# SiGe (Pmma): volume per atom as a function of biaxial strain in the (100) plane

This entry seeks the biaxial strain in the (100) plane at which SiGe (Pmma) has a volume per atom of 21.2 Å³. A deviation of 0.1 Å³ is accepted. The runs use PBE in VASP. Each run must use one of the settings -2.4, -1.2, 0, +1.2 and +2.4 %.

The first run, at 0 %, gives 21.9 Å³. It is known that stretching a crystal usually gives it more volume. The value reached so far is too high. The next run therefore uses -2.4 %. Its result is 21.1 Å³. The result matches the target of 21.2 Å³ within the tolerance. The search stops after two runs.